### Biaxial strain in the (10-10) plane and the strain normal to the plane of SiC (P3m1)

The question addressed here is at which biaxial strain in the (10-10) plane the strain normal to the plane of SiC (P3m1) comes to 0.36 %, allowing a deviation of 0.09 %. Calculations with PET-MAD-S 1.6, run in UPET 0.3.1, are used to answer it. Runs can be carried out at -2.4, -1.2, +1.2 and +2.4 % and at no other settings.

The search begins at +1.2 %, where the result is -0.44 %. The value so far was too low, and since a crystal that is stretched in a plane usually gets thinner across it, the search moved to -2.4 %, which gave 0.89 %.

A straight line through the last two runs reaches the target at about -1.0 %. The nearest available setting is -1.2 %, and the run there gives 0.42 %. This meets the target of 0.36 % within the tolerance, and the search stopped after three runs in total.